Using PBE in VASP 6.6.1, we calculate the volume per atom of 12 crystals that contain gallium one by one until one reaches 30.960 Å³ within 0.800 Å³.

The candidates and their known mean atomic masses are listed below.

```json
[
  {"candidate": "Sc4GaN5", "structure": "C2/m", "mean atomic mass (u)": 32.0},
  {"candidate": "GaRu", "structure": "CsCl type", "mean atomic mass (u)": 85.4},
  {"candidate": "GaSbAs2", "structure": "R3m", "mean atomic mass (u)": 85.3},
  {"candidate": "Ga5As2P2N", "structure": "R3m", "mean atomic mass (u)": 57.4},
  {"candidate": "GaIn3Sb3N", "structure": "Pmm2", "mean atomic mass (u)": 99.2},
  {"candidate": "PrMn5Ga7", "structure": "Cm", "mean atomic mass (u)": 69.5},
  {"candidate": "Ga2CdSe4", "structure": "I-4", "mean atomic mass (u)": 81.1},
  {"candidate": "GaIn3Sb2As2", "structure": "R3m", "mean atomic mass (u)": 100.9},
  {"candidate": "GdAl2GaO6", "structure": "R3", "mean atomic mass (u)": 37.7},
  {"candidate": "AlGaIn2N4", "structure": "I-4", "mean atomic mass (u)": 47.8},
  {"candidate": "YScAlGaN4", "structure": "P2/m", "mean atomic mass (u)": 35.8},
  {"candidate": "Ga4SnO8", "structure": "C2/m", "mean atomic mass (u)": 40.4}
]
```

In earlier results for crystals that contain gallium, the volume per atom is mostly larger where the mean atomic mass is higher. This is used to pick candidates.

The first candidate is YScAlGaN4, with a volume per atom of 11.685 Å³. Too low. We move to a higher mean atomic mass and take GaIn3Sb3N (99.2 u), which gives 28.668 Å³. The result is below the target, so the next candidate has a higher mean atomic mass. GaIn3Sb2As2, at 100.9 u, gives 31.433 Å³. That matches the target of 30.960 Å³, so this crystal is the one sought. The search ends after three runs.